Screening crystals of space group Ama2 by minimum direct gap

Which of 10 crystals of space group Ama2 has a minimum direct gap of 4.9 eV, within 0.1 eV? We calculate the minimum direct gap for one candidate at a time with PBE in GPAW.

The mean atomic mass needs no new calculation. The values for all candidates are these:

| candidate | mean atomic mass (u) |
|---|---|
| SnPb2S4 | 94 |
| SnPb2Te4 | 149 |
| KVCu2Se4 | 67 |
| BaMgTe2O7 | 48 |
| SiGe | 50 |
| CaCO3 | 20 |
| SrCu2SnSe4 | 81 |
| BaCu2SnSe4 | 87 |
| MgZnO2 | 30 |
| SrTiCu2Se4 | 72 |

Within crystals of space group Ama2, earlier results show the mean atomic masses and minimum direct gaps mostly moving in opposite directions, with a higher mean atomic mass usually meaning a smaller minimum direct gap. This is what guides our choice.

Our first choice is BaMgTe2O7. Its minimum direct gap is 2.0 eV. Since this falls short, the next candidate should have a lower mean atomic mass. We take CaCO3, with 20 u, and get 4.9 eV. So this is the crystal in question, and no further candidates need to be checked.